The question addressed was at what pressure the band gap of WSe2 (R3m) would be 0.832 eV, with a tolerance of 0.008 eV. It was answered by a series of PBE+D3(BJ) calculations in VASP 6.6.1. Only the settings 0, 1, 2 and 3 GPa were accessible to the calculations.

The initial setting was 0 GPa, for which 0.890 eV was obtained. Because the opening run sat at an extreme of the range and its result exceeded the target, the search continued from the one side left open. Setting 2 GPa was tried next and yielded 0.774 eV.

The last two results, joined by a straight line, pointed to roughly 1.0 GPa. Since 1 GPa was the nearest available setting, the run was made there, giving 0.827 eV. As this was within the tolerance, the search stopped at that point.